## Strain along [110] under uniaxial stress as a means of setting the volume per atom of SiGe (zinc blende)

The following runs, performed with WC in GPAW, seek the strain along [110] under uniaxial stress that brings the volume per atom of SiGe (zinc blende) to 21.711 Å³, with a tolerance of 0.010 Å³. Calculations are available only at the following settings: 0, +0.75, +1.5 and +2.25 %.

The initial setting is +0.75 %, and the corresponding result is 21.531 Å³. So far the result is too low. It is known that stretching a crystal usually gives it more volume. The search therefore moves to +2.25 %, which yields 21.713 Å³. This is close enough to the target of 21.711 Å³ to satisfy the tolerance. The search therefore ends, having required two runs. An interpolation between the calculated points places the exact value of 21.711 Å³ at roughly +2.234 %.